For Si2GeSn (P-4m2), the mean nearest-neighbour distance depends on the biaxial strain in the (001) plane. This search finds the biaxial strain in the (001) plane that gives a mean nearest-neighbour distance of 2.471 Å, within 0.001 Å. The calculations are done with MACE-MPA-0 in MACE 0.3.16. Runs are possible only at the following settings: -1.5, -0.75, 0, +0.75 and +1.5 %.

The starting setting is 0 %. The calculated value there is 2.483 Å.
The current value is too high. It is known that stretching a crystal usually moves its atoms apart. The search therefore moves to −1.5 %, which gives 2.471 Å.
The target of 2.471 Å is reached within the tolerance. The search stops after two runs.